Which pressure brings the lattice parameter a of ZnCu2GeSe4 (I-42m) to 5.467 Å, within 0.002 Å? Calculations with LDA, carried out in CP2K, settle this. The available runs are limited to 0, 0.5, 1 and 2 GPa.

At 0 GPa, the calculation yields 5.512 Å. The value so far is too high. It is known that pressure usually shortens the lattice parameters. The next setting is therefore 0.5 GPa, on the side this points to. It gives 5.500 Å. The last two runs define a straight line. It meets the target at roughly 1.88 GPa, so the next run is at 2 GPa. The value is 5.466 Å. The result falls within the tolerance around the target. The search is complete after three runs.